Which pressure gives Ca5Ga2As6 (Pbam) a lattice parameter a of 11.424 Å, within 0.007 Å? We find out by calculation with MACE-MPA-0 in MACE. Only the settings 0, 0.5, 1 and 2 GPa are open to us.

The search starts at 0 GPa, which gives 11.465 Å.

At this point the value is too high. A known fact helps here: pressure usually shortens the lattice parameters. It points the search toward 0.5 GPa. The value for 0.5 GPa is 11.426 Å. This meets the target within the tolerance. The search took two runs.